This memo describes a search for the share of As replaced by Sb at which Ga5As3N2 (C2) has a lattice parameter c of 8.3591 Å, within 0.0200 Å. Each run is a calculation with MACE-MPA-0 in MACE. Only the settings 0, 33.3, 66.7 and 100 % can be used for the calculations.

The first run, at 66.7 %, gives 8.4604 Å. This is too high, and one run alone does not show which way to go, so a second run is made at 100 %. It gives 8.5553 Å. From the last two runs, a linear estimate places the target near 31 %. The run at 33.3 %, the nearest available setting, gives 8.3453 Å. At 33.3 %, the result is 8.3453 Å, which meets the target. The search took three runs.

A complete record of the runs, kept in the order in which they were made, is given below.

| share replaced (%) | c (Å) |
|---|---|
| 66.7 | 8.4604 |
| 100 | 8.5553 |
| 33.3 | 8.3453 |